This search asks at which strain along [001] under uniaxial stress TiW3 (P2/m) reaches a transverse strain of −0.284 %, within 0.050 %. CP2K with PBE supplies the values. Only the settings -1.5, -0.75, +0.75 and +1.5 % are available for a run, and the search stays within them.

We start at +1.5 % and obtain −0.504 %. The current result is too low. Since a crystal that is stretched in one direction usually shrinks across it, the next run moves to +0.75 %, which gives −0.254 %. The result falls within the tolerance, which completes the search. Exactly −0.284 % would correspond to about +0.840 %, interpolating between the runs.